We search for the pressure that sets the lattice parameter a of Ru3Mo2 (P-3m1) to 2.7406 Å within 0.0020 Å. Each run uses SevenNet-0 in SevenNet. Calculations are available only at 0, 2.5, 5 and 10 GPa.

We begin with 10 GPa, which gives 2.7144 Å. The result to date is too low. The next step follows from the fact that pressure usually shortens the lattice parameters. Setting 5 GPa gives 2.7306 Å. The last two runs define a straight line. This line meets the target at about 1.9 GPa. We use 2.5 GPa, the nearest available setting, and obtain 2.7398 Å. This is within the tolerance, so no further run is needed.